**Which of the crystals that contain germanium has the net spin moment per atom we are after**

To find which of 12 crystals that contain germanium reaches a net spin moment per atom of 0.757 μB (within 0.030 μB), I calculated candidates one after the other using PBE in CP2K. All structures had been relaxed beforehand with PBEsol. Here is the density of states near the Fermi level for each candidate, taken from earlier calculations:

```
candidate            DOS within 0.2 eV of the Fermi level (states/eV per atom)
MnAlGe (P4/nmm)                                                            0.5
Nb3Co3SiGe2 (P-62m)                                                        0.7
Co2SiGe (P4/mmm)                                                           0.5
MnRu2Ge (Heusler)                                                          0.6
MnPd2Ge (Heusler)                                                          0.5
MnFeAgGe (F-43m)                                                           0.5
Mn3MoGe4 (R3)                                                              0.5
CoMoGe (P-62m)                                                             0.9
ScCrGe2 (Cmcm)                                                             0.7
V2GeTe4 (I-4m2)                                                            0.6
NbMnGe (P-62m)                                                             1.0
V6AlGe (Pm-3)                                                              1.7
```

Among crystals that contain germanium, a higher density of states near the Fermi level has mostly gone with a smaller net spin moment per atom in earlier results. That steered which candidate I picked next.

Starting with NbMnGe, I got a net spin moment per atom of 0.675 μB. Too low, so I picked CoMoGe, whose density of states near the Fermi level of 0.9 states/eV per atom is lower. Its result was 0.435 μB. Contrary to the rule of thumb, CoMoGe ended up further from the target, so other things besides the density of states near the Fermi level matter too. Since the result was too low, I moved to a crystal with a lower density of states near the Fermi level, MnRu2Ge (0.6 states/eV per atom), and got 0.761 μB. That puts it within the tolerance, so I stopped the search with this crystal.